Finding the strain along [001] under uniaxial stress that gives BaSrTi2O6 (Amm2) the wanted volume per atom

This entry searches for the strain along [001] under uniaxial stress at which the volume per atom of BaSrTi2O6 (Amm2) is 12.49 Å³, allowing 0.01 Å³. PET-MAD-S 1.6 calculations in UPET 0.3.1 supply the values. The setup allows runs at -1.5, -0.75, 0, +0.75 and +1.5 %, with no settings in between or beyond these.

The first run, at 0 %, gives 12.43 Å³. So far the result is too low. It is known that stretching a crystal usually gives it more volume. That points to +1.5 % as the next setting, and it gives 12.54 Å³. From the last two runs, a linear estimate gives +0.82 %. The closest setting available is +0.75 %, and it gives 12.49 Å³. The target of 12.49 Å³ is now met within the tolerance, so the search ends after three runs.